**Searching among crystals of space group Cm for a chosen band gap**

Here, 13 crystals of space group Cm are candidates for a band gap of 2.970 eV, with a tolerance of 0.100 eV. Their band gaps are calculated singly with SCAN, run in GPAW, until one fits. For each candidate, the mean nearest-neighbour distance is already known from previous calculations:

| candidate | mean nearest-neighbour distance (Å) |
|---|---|
| Al2GaInSb4 | 2.6681 |
| Cd4Se3S | 2.5934 |
| Zn8TeSeS6 | 2.3481 |
| Si2Sn2SO7 | 1.7330 |
| Al2GaInP4 | 2.3798 |
| Si5Ge4SnC2 | 2.1312 |
| Cd4TeSe3 | 2.6698 |
| Cd12Te2Se9S | 2.6375 |
| Mg8TeSeS6 | 2.4740 |
| LuGaO3 | 1.8966 |
| Hf2Si2SO7 | 1.7458 |
| Mg5Zn3TeSeS6 | 2.4054 |
| Zr2Si2SO7 | 1.7492 |

The choice of candidates is guided by a trend seen in earlier results for crystals of space group Cm, in which a larger mean nearest-neighbour distance is mostly accompanied by a smaller band gap.

The first calculation, for Cd4Se3S, yields 1.071 eV. The result falls short of the target, and the search turns to a smaller mean nearest-neighbour distance. The choice is LuGaO3, at 1.8966 Å, which yields 2.980 eV. This is the crystal the search was meant to find, and it took two runs to reach it.